We seek, among 14 crystals that contain oxygen, one whose minimum direct gap is 2.396 eV within 0.100 eV, calculating the minimum direct gap of one candidate at a time with RPBE in SIESTA.

Earlier calculations give the following values of formation energy for the candidates.

```
candidate	formation energy (eV/atom)
CaTi2PbO6 (P4/mmm)	-2.63
Au2O3 (Fdd2)	0.13
TaIrO4 (P2_1/c)	-1.78
Zn2SiO4 (spinel)	-1.78
TiO2 (P6_222)	-3.00
LiPtClO6 (P312)	-0.04
VAlCd4O8 (P2/m)	-1.54
WSnO5 (Pmn2_1)	-1.59
ZrTiO4 (Pmc2_1)	-3.10
Ba2I2O (Cmmm)	-2.18
LiTaO3 (R3c)	-2.64
TaNbAg2O6 (R3)	-1.87
Ba2ZrTiO6 (Amm2)	-3.15
MgO (Pm-3n)	-2.54
```

The choice is guided by earlier results for crystals that contain oxygen, in which those with a higher formation energy mostly have a smaller minimum direct gap.

First candidate: Au2O3, with a minimum direct gap of 0.889 eV. Too low, so a crystal with a lower formation energy is next: VAlCd4O8, with formation energy -1.54 eV/atom. It gives 0.514 eV. Result for VAlCd4O8: further from the target, against expectation from formation energy. The search continues nonetheless. Since the last result is too low, the next candidate has a lower formation energy: Ba2ZrTiO6, at -3.15 eV/atom, giving 2.345 eV. This crystal is the one sought, and the search ends.